MACE-MPA-0+D3(BJ) calculations in MACE 0.3.16, done one candidate at a time, are used to find which of 16 crystals of space group P3m1 has a maximum zone-centre phonon frequency without LO shift within 10.0 cm⁻¹ of 199.0 cm⁻¹.

The following table lists the candidates together with their known mean atomic mass.

| candidate | mean atomic mass (u) |
|---|---|
| SnSeS | 77 |
| GaInAs2 | 84 |
| Zn2TeSe | 84 |
| CdHgSeS | 106 |
| Hg3SeS2 | 124 |
| In6SbAs5 | 99 |
| BiSb5Se6 | 108 |
| YScInN3 | 48 |
| Ga2In2TeSe3 | 92 |
| LaScO3 | 46 |
| BaSiN2 | 48 |
| ScInN2 | 47 |
| Zn5HgS6 | 60 |
| Zn2Cd4SeS5 | 68 |
| MgZn3S4 | 44 |
| CdHgS2 | 94 |

Earlier results for crystals of space group P3m1 show that those with a higher mean atomic mass mostly have a lower maximum zone-centre phonon frequency without LO shift, and we use this to guide the choice. We start with Ga2In2TeSe3, which gives 268.5 cm⁻¹. The result lies above the target, so we pick In6SbAs5, whose mean atomic mass of 99 u is higher. Its result is 221.0 cm⁻¹. From a straight line through the two most recent results, the target corresponds to a mean atomic mass of about 102 u. The closest remaining crystal is CdHgSeS (106 u), with a result of 237.2 cm⁻¹. With CdHgSeS, the result moved the wrong way. The rule of thumb is only a rough guide, and the mean atomic mass is not all that matters. We carry on. Because the last result is too high, the next choice is BiSb5Se6, a crystal with a higher mean atomic mass (108 u). It gives 193.1 cm⁻¹. This crystal meets the target within the tolerance, and no further candidates need to be checked.